In this section I try to find which of 8 crystals of three elements has a volume per atom of 21.030 Å³ to within 0.400 Å³, calculating the volume per atom of one candidate after another with LDA in GPAW.

The table below lists the known mean atomic mass of all the candidates.

| candidate | structure | mean atomic mass (u) |
|---|---|---|
| Mn3Cd2O8 | C2/m | 39.8 |
| VBC | P-6m2 | 24.6 |
| YAlO3 | P3m1 | 32.8 |
| Li2CuSn | F-43m | 49.0 |
| Y4P3S | Pm-3m | 60.1 |
| TaNbW2 | F-43m | 160.4 |
| Sc2Si2O7 | C2/m | 23.5 |
| ZnHg4Te5 | Imm2 | 150.6 |

For crystals of three elements, earlier results indicate that a higher mean atomic mass usually goes together with a larger volume per atom. This helped in deciding which candidate to try. The search begins with Sc2Si2O7, for which the calculation gives 11.194 Å³. Because the last result is too low, Li2CuSn was taken next, as its mean atomic mass of 49.0 u is higher, and the calculation gives 14.396 Å³. The result is too low, which points to a higher mean atomic mass. The next candidate is therefore Y4P3S, with a mean atomic mass of 60.1 u, and it gives 21.010 Å³. With a result of 21.010 Å³, Y4P3S meets the target of 21.030 Å³, and the search was completed in three runs.